Using the biaxial strain in the (001) plane to reach a given volume per atom for Fe3Co2 (Fmmm)

For Fe3Co2 (Fmmm), which biaxial strain in the (001) plane gives a volume per atom of 11.55 Å³, to within 0.02 Å³? Calculations with EAM, run in LAMMPS, will tell us. The set of available settings is limited to 0, +0.75, +1.5 and +2.25 %.

Starting at +1.5 %, we obtain 11.67 Å³. The value so far is too high. Since stretching a crystal usually gives it more volume, the next setting should be 0 %, which gives 11.45 Å³.

A straight line through the last two runs reaches the target at about +0.68 %. The nearest available setting is +0.75 %, which gives 11.56 Å³. As this falls within the tolerance, we stop the search, having made three runs in total.